**Finding the pressure that gives Ni3Ge (Cu3Au type) a chosen lattice parameter a**

In this search, the setting that changes is the pressure, and the goal is a lattice parameter a of 3.5573 Å for Ni3Ge (Cu3Au type), within 0.0030 Å. All runs use PBE in CP2K. Only the following settings can be computed: 0, 4, 8 and 12 GPa.

We begin at 0 GPa, which gives 3.5835 Å.

The value so far is too high. Since pressure usually shortens the lattice parameters, the next setting to try is 4 GPa, on the side this points to. It gives 3.5594 Å.

The target of 3.5573 Å has now been reached closely enough, and the search finishes after two runs.